# Searching crystals that contain nitrogen for a wanted Debye temperature

We're looking through 12 crystals that contain nitrogen for a Debye temperature of 599.2 K, with a tolerance of 20.0 K. The Debye temperature of each candidate is calculated with GFN1-xTB in tblite as we go.

From earlier calculations we already know the mean nearest-neighbour distance of each candidate:

| candidate | mean nearest-neighbour distance (Å) |
|---|---|
| Si5SnN8 (Pm) | 1.7663 |
| AlGa7As6N2 (R3) | 2.2234 |
| Ti5CN4 (C2/m) | 2.0757 |
| Si5PbN8 (I-4) | 1.7901 |
| Al4As3N (Pmm2) | 2.1915 |
| AlGa5As5N (Pm) | 2.3382 |
| B8P7N (P3m1) | 1.8610 |
| B6As5N (P31m) | 1.8523 |
| HfTi3C2N2 (Pmmm) | 2.1050 |
| Ti4MoN3 (P6_3/mmc) | 2.1890 |
| Al4As2PN (I-4) | 2.1602 |
| Al2Ga4As5N (P3m1) | 2.3467 |

So for crystals that contain nitrogen, earlier results say the mean nearest-neighbour distance and the Debye temperature mostly move in opposite directions. A larger mean nearest-neighbour distance tends to mean a lower Debye temperature, and we pick on that basis.

The search opens with Ti4MoN3, with a Debye temperature of 506.6 K.

Below the target. Next is HfTi3C2N2, whose mean nearest-neighbour distance is smaller at 2.1050 Å, giving 609.2 K.

This is the crystal that meets 599.2 K, and we stop.